The task is to find, among 12 crystals that contain molybdenum, one whose minimum direct gap equals 1.24 eV within 0.02 eV. Each candidate is calculated in turn with VASP at the r2SCAN+rVV10 level. The crystal structures were relaxed beforehand with PBE+D3(BJ).

The mean atomic mass of each candidate is already known and is listed below.

| candidate | mean atomic mass (u) |
|---|---|
| TaMo2SbO11 (R3m) | 44.7 |
| Mo2SeS3 (Pm) | 61.2 |
| WMoS4 (P-6m2) | 68.0 |
| Mo2TeS3 (Imm2) | 69.3 |
| W2MoSe2S4 (P3m1) | 83.3 |
| WMoS4 (Cm) | 68.0 |
| WMoS4 (Pmmn) | 68.0 |
| MoSe2 (P6_3/mmc) | 84.6 |
| W3MoSe6S2 (Pm) | 98.8 |
| WMo3TeSe7 (P3m1) | 96.0 |
| WMoSe4 (C2/m) | 99.3 |
| W3MoSeS7 (P3m1) | 79.2 |

For crystals that contain molybdenum, a smaller minimum direct gap has mostly been found together with a higher mean atomic mass in earlier results, and candidates are chosen on this basis.

The search is begun with W2MoSe2S4, for which 1.51 eV is obtained.

Too high a value calls for a higher mean atomic mass, and WMo3TeSe7, with 96.0 u, is calculated next, yielding 1.29 eV.

A straight line through the last two results puts the target at a mean atomic mass of about 98.9 u. Of the candidates left, W3MoSe6S2 comes nearest, at 98.8 u. It gives 1.23 eV.

This crystal is accordingly taken as the one that was looked for, and no further crystals are examined.